The question is which of 10 crystals of space group P-4m2 has a formation energy of -2.62 eV/atom, within 0.08 eV/atom. The formation energy is calculated for one candidate at a time with r2SCAN in VASP 6.6.1.

For each candidate, the mean nearest-neighbour distance is already known from earlier calculations:

<table>
<tr><th>candidate</th><th>mean nearest-neighbour distance (Å)</th></tr>
<tr><td>Al3CuAs2Se2</td><td>2.43</td></tr>
<tr><td>Cd6Te5S</td><td>2.77</td></tr>
<tr><td>CsKCdSe2</td><td>3.04</td></tr>
<tr><td>Ge3Pb</td><td>2.56</td></tr>
<tr><td>Zr2Hf4SiGeO16</td><td>1.86</td></tr>
<tr><td>Al3CuAs2Te2</td><td>2.51</td></tr>
<tr><td>HfGeO4</td><td>1.93</td></tr>
<tr><td>Al3CuAs2S2</td><td>2.36</td></tr>
<tr><td>TiSnS4</td><td>2.46</td></tr>
<tr><td>Li4AgAuSb2</td><td>2.82</td></tr>
</table>

The choice draws on earlier results for crystals of space group P-4m2: those with a larger mean nearest-neighbour distance mostly show a higher formation energy.

A first calculation, for CsKCdSe2, yields a formation energy of -0.80 eV/atom. Since the result is above the target, the next candidate has a smaller mean nearest-neighbour distance. The choice is Al3CuAs2Se2 (2.43 Å), which gives -0.69 eV/atom. This does not follow the rule of thumb: Al3CuAs2Se2 lies further from the target than before, so more than the mean nearest-neighbour distance is involved. The search continues. Since the result is above the target, the next candidate has a smaller mean nearest-neighbour distance. The choice is Zr2Hf4SiGeO16 (1.86 Å), which gives -3.33 eV/atom. According to a straight line through the last two points, a mean nearest-neighbour distance of about 2.01 Å should meet the target. The closest remaining choice, HfGeO4 at 1.93 Å, gives -2.61 eV/atom. That value lies close enough to -2.62 eV/atom, and this crystal ends the search after four runs.